Finding the shear strain between [010] and [001] for a set mean nearest-neighbour distance in PbBiClO2 (Cmcm)

This entry finds the shear strain between [010] and [001] at which the mean nearest-neighbour distance of PbBiClO2 (Cmcm) reaches 2.5115 Å, within 0.0010 Å. Calculations with PBE in CP2K supply each value. Runs are possible at 0, +2.25, +4.5 and +6.75 % only.

The search begins at 0 %, which yields 2.5303 Å. The first result, from a setting at the end of the range, lies above the target. The remaining settings all lie on one side, and the search picks +4.5 % from them. This run returns 2.5108 Å. This lies within the tolerance, so the search stops here.